For SiO2 (P3_221), we look for the biaxial strain in the (0001) plane at which the band gap equals 6.438 eV within 0.006 eV. Each run uses r2SCAN in VASP 6.6.1. The geometries rest on PBEsol, with which we relax each crystal before the calculations reported here. We can run the calculation only at -1, -0.5, 0, +0.5 and +1 %.

The first run, at 0 %, gives 6.484 eV. The result lies above the target. Since a single run does not show the direction, we try -0.5 % next and obtain 6.516 eV. A straight line through the last two runs reaches the target at about +0.72 %. The nearest available setting is +0.5 %, and it gives 6.453 eV. Still short of the target after a step in the right direction, we go on to +1 % and obtain 6.421 eV. Both +0.5 % and +1 %, two adjacent settings, miss the tolerance, although their results enclose the target 6.438 eV. The best available choice is +0.5 %, with 6.453 eV. Linear interpolation between the two results gives about +0.73 % as the point where the target lies.